## Finding the pressure that gives AlB2N3 (Fmm2) the minimum direct gap we want

I searched for the pressure at which the minimum direct gap of AlB2N3 (Fmm2) is 2.224 eV, give or take 0.006 eV, using rev-vdW-DF2 in VASP 6.6.1. Runs are possible at 0, 0.5, 1 and 1.5 GPa and at no setting in between.

Starting at 0 GPa, the calculation gave 2.315 eV. After the first result came back too high at an end of the range, the search could only go one way. 1 GPa was next in line and returned 2.226 eV. That was close enough, so the search ended after two runs.